# Finding the share of Ir replaced by Cu that gives YIr (CsCl type) a set transverse speed of sound

Find, with PET-OMAD-S in UPET, the share of Ir replaced by Cu that gives YIr (CsCl type) a transverse speed of sound of 2.230 km/s within 0.020 km/s. Runs can be made at 25, 50, 75 and 100 % only.

First, at 25 %, the result is 1.831 km/s. Since the first run, at an end setting, already gave a value that is too low, only one side is left. Next: 75 %, giving 2.241 km/s. This is within the tolerance of the target, so the search ends. Exactly 2.230 km/s would need about 73.7 %, by interpolation between runs.